### Selecting one of the crystals that contain silicon by its minimum direct gap

Which of 11 crystals that contain silicon has a minimum direct gap of 7.6 eV, within 0.2 eV? We calculate the minimum direct gap with HSE06@PBE in GPAW, one candidate at a time. The crystal structures were relaxed beforehand with PBE. Known in advance: the mean atomic mass of each candidate. Here it is:

```json
[
  {"candidate": "Hf3Si3N8 (Imm2)", "mean atomic mass (u)": 52},
  {"candidate": "In2Si2O7 (C2/m)", "mean atomic mass (u)": 36},
  {"candidate": "Si4GeSnO12 (C2)", "mean atomic mass (u)": 28},
  {"candidate": "HfSiO4 (P2_1/c)", "mean atomic mass (u)": 45},
  {"candidate": "SiO2 (P6_222)", "mean atomic mass (u)": 20},
  {"candidate": "Zr2SiGeO8 (Cmmm)", "mean atomic mass (u)": 34},
  {"candidate": "Si2SnCO8 (Pmmm)", "mean atomic mass (u)": 26},
  {"candidate": "SiPbO4 (C222_1)", "mean atomic mass (u)": 50},
  {"candidate": "Si3Ge (Pm)", "mean atomic mass (u)": 39},
  {"candidate": "Al2SiO5 (Pnma)", "mean atomic mass (u)": 20},
  {"candidate": "Li2Al2SiGe3O12 (P1)", "mean atomic mass (u)": 25}
]
```

For crystals that contain silicon, a higher mean atomic mass mostly means a smaller minimum direct gap. We use this to choose the next candidate. The first candidate is Si4GeSnO12. Its minimum direct gap comes out at 5.5 eV. Below the target. Next candidate: SiO2, with a lower mean atomic mass of 20 u. Result: 7.6 eV. So this is the crystal we were looking for.